To find the biaxial strain in the (0001) plane at which ZnCdTe2 (R3m) has a volume per atom of 32.0 Å³ (within 0.1 Å³), I ran a series of PBE calculations in GPAW 26.7.0. Please keep in mind that only -3.6, -2.4, -1.2 and 0 % can be computed. Intermediate settings are not accessible.

At −3.6 %, the calculation gives 31.0 Å³. Because stretching a crystal usually gives it more volume, and the current value is too low, the appropriate next step is −1.2 %. The run there gives 32.0 Å³. This agrees with 32.0 Å³ within the tolerance, so no further runs are needed.